Which of 15 crystals that contain titanium has a minimum direct gap of 3.222 eV, within 0.100 eV? The minimum direct gap is calculated for one candidate at a time, with rVV10 in the unnamed plane-wave code.

For each candidate, earlier calculations provide the mean nearest-neighbour distance. These values are given in the table.

```
candidate,structure,mean nearest-neighbour distance (Å)
Zr3TiSe3S5,P3m1,2.59
Ba2TiSnO6,P4/mmm,2.19
TiGeO3,R-3,1.93
TiSn3Se3S5,P3m1,2.62
TiPtSe2S2,P2/m,2.50
HfTiS6,Pm,2.32
TiO2,R3m,2.02
Ca2TiSnO6,P4mm,2.03
TiSnPb2O6,P4mm,2.07
Ba3HfTi2O9,Cmm2,2.13
Hf3TiSe3S5,P3m1,2.57
Sr2TiSnO6,P4/mmm,2.15
Sr2HfTiO6,Amm2,2.09
HfTi2Ge3O9,P4mm,1.97
TiO2,Fd-3m,1.82
```

For crystals that contain titanium, earlier results link the mean nearest-neighbour distance and the minimum direct gap. A larger mean nearest-neighbour distance mostly means a smaller minimum direct gap. The choice of candidates follows this rule.

The first candidate is TiSn3Se3S5. Its minimum direct gap comes out at 0.368 eV. The result is below the target. The next choice is TiGeO3, with a smaller mean nearest-neighbour distance of 1.93 Å. It gives 1.744 eV. The value falls short of the target. TiO2 (Fd-3m), whose mean nearest-neighbour distance is smaller at 1.82 Å, is calculated next. It gives 3.230 eV. This is the crystal we were looking for. No more candidates are needed.